This search asks at which biaxial strain in the (0001) plane Sb2Te3 (R-3m) reaches a mean nearest-neighbour distance of 3.041 Å, within 0.002 Å. CP2K 2026.2 with PBE+D3(BJ) supplies the values. The available runs use -1, 0, +1 and +2 %, and nothing lies in between.

Starting at 0 %, we find 3.051 Å.

At this point the value is too high. The next run uses -1 %, because stretching a crystal usually moves its atoms apart, and it gives 3.042 Å. This lies within the tolerance, so the search stops after two runs.